The task: find the biaxial strain in the (001) plane at which Nb2SbAsO10 (Pm) has a density of 4.69 g/cm³, to within 0.01 g/cm³. We compute with r2SCAN in VASP. The set of possible settings consists of 0, +1.2, +2.4 and +3.6 % and nothing in between.

At 0 %, the first calculation yields 4.96 g/cm³. The current result is too high. We use the fact that stretching a crystal usually lowers its density and choose +2.4 % as the next setting. This run gives 4.78 g/cm³.

Through the last two results, a straight line hits the target near +3.6 %. At +3.6 %, the nearest setting we can use, we get 4.70 g/cm³. That is close enough to the target 4.69 g/cm³, and the search ends. It takes three runs in total.